The aim is to identify which of 13 crystals of space group Fmmm has a mean nearest-neighbour distance of 2.7483 Å, to within 0.0200 Å. The mean nearest-neighbour distance is calculated with PBEsol in VASP, one candidate at a time.

The mean atomic mass of each candidate is already known and is listed in the following table.

| candidate | mean atomic mass (u) |
|---|---|
| HfMoSi | 100.8 |
| BaPd2As2 | 100.0 |
| Ti2Nb2CoRu3 | 80.5 |
| Li2CuAuO2 | 51.1 |
| Al | 27.0 |
| Cs2PtSn2S4 | 91.8 |
| Hg2TeS | 140.2 |
| VW2 | 139.5 |
| Fe3Ni2 | 57.0 |
| TaW2 | 182.9 |
| NbW2 | 153.5 |
| Mn2Fe3Ni7 | 57.4 |
| CoPtB | 88.3 |

In selecting candidates, use is made of the observation, based on earlier results for crystals of space group Fmmm, that a higher mean atomic mass is mostly associated with a larger mean nearest-neighbour distance.

The search begins with BaPd2As2, for which the calculation gives 2.7243 Å. Since the result falls short of the target, the next candidate is chosen with a higher mean atomic mass. This is HfMoSi, with a mean atomic mass of 100.8 u, and its calculation yields 2.5999 Å. The value obtained for HfMoSi moved in the wrong direction, indicating that the mean atomic mass is not all that governs the result. To raise the result, a candidate with a higher mean atomic mass is selected, namely Hg2TeS (140.2 u). It yields 2.7433 Å. The deviation from the target lies within the tolerance. This crystal is accordingly the one sought, found after three runs.